## Screening crystals of space group R3m that contain nitrogen by density of states near the Fermi level: a guide for beginners

Our question is which of 12 crystals of space group R3m that contain nitrogen has a density of states near the Fermi level of 0.418 states/eV per atom, allowing a tolerance of 0.020 states/eV per atom. We calculate the density of states near the Fermi level with WC in SIESTA 5.4.2, one candidate after another.

To guide the search, we use the mean atomic mass, which is already known for every candidate and is listed in the following table.

```
candidate   mean atomic mass (u)
NbMoCN                        54
TiWCN                         64
ZrWSiN                        79
ZrTaSiN                       79
ZrRuSiN                       59
HfVCN                         64
In4SbP2N                      82
AlInSbN                       69
ZrTiSiN                       45
Zr2TaNb2N5                    62
ZrVSiN                        46
HfTiCN                        63
```

We can let earlier results guide the search. Among crystals of space group R3m that contain nitrogen, those with a higher mean atomic mass have mostly shown a lower density of states near the Fermi level.

Our first choice is ZrRuSiN. Its density of states near the Fermi level turns out to be 0.811 states/eV per atom.

The result is too high. Following our rule, we turn to In4SbP2N, which has a higher mean atomic mass of 82 u, and obtain 0.127 states/eV per atom.

From a linear estimate based on the last two results, the target lies at a mean atomic mass of about 72 u. Among those left, AlInSbN is nearest (69 u) and gives 0.248 states/eV per atom.

The result is too low. Following our rule, we turn to HfTiCN, which has a lower mean atomic mass of 63 u, and obtain 0.298 states/eV per atom.

This is too low, so we next try a crystal with a lower mean atomic mass: Zr2TaNb2N5, whose mean atomic mass is 62 u. It gives 0.416 states/eV per atom.

With this result we have found the crystal we were after, and no further calculations are needed. In total, the search for 0.418 states/eV per atom took five runs.